For AlP (zinc blende), the density depends on the share of P replaced by Sb. The aim is to find the setting that gives 4.242 g/cm³ within a tolerance of 0.090 g/cm³, and PET-MAD-S 1.6+D3(BJ) calculations in UPET 0.3.1 are used for this. Calculations can be carried out at the following settings only: 0, 25, 50, 75 and 100 %.

The first run, at 75 %, gives 3.933 g/cm³. This is too low, and from a single run the direction of the next step cannot be known. A second run is therefore made at 25 %, giving 3.009 g/cm³. From a linear estimate based on the last two results, the target should be reached near 92 %. The run is therefore made at 100 %, the closest setting available, and 4.242 g/cm³ is obtained. The required value, 4.242 g/cm³, is reproduced within the tolerance, and the search is concluded.